Candidates for a given lattice parameter a from crystals with the cubic perovskite structure that contain fluorine

Among 13 crystals with the cubic perovskite structure that contain fluorine, which one has a lattice parameter a of 4.61 Å? The tolerance is 0.02 Å. Candidates are calculated one after another with r2SCAN in VASP.

The known mean atomic mass of each candidate is given in the following table.

| candidate | mean atomic mass (u) |
|---|---|
| KPtF3 | 58.23 |
| NaZnF3 | 29.07 |
| CsHgF3 | 78.10 |
| KFeF3 | 30.39 |
| KNiF3 | 30.96 |
| KZnF3 | 32.29 |
| RbZnF3 | 41.57 |
| TiClF3 | 28.06 |
| LiZnF3 | 25.86 |
| VClF3 | 28.68 |
| CsTiF3 | 47.55 |
| LiMgF3 | 17.65 |
| NaCaF3 | 24.01 |

For crystals with the cubic perovskite structure that contain fluorine, earlier results link the mean atomic mass and the lattice parameter a. Where the mean atomic mass is higher, the lattice parameter a is mostly larger. This guides the selection.

The first candidate is RbZnF3. Its lattice parameter a comes out as 4.11 Å. The value is below the target. The next candidate needs a higher mean atomic mass. CsHgF3 has 78.10 u and gives 4.60 Å. CsHgF3 gives 4.60 Å, which meets the target. Two runs were made in all.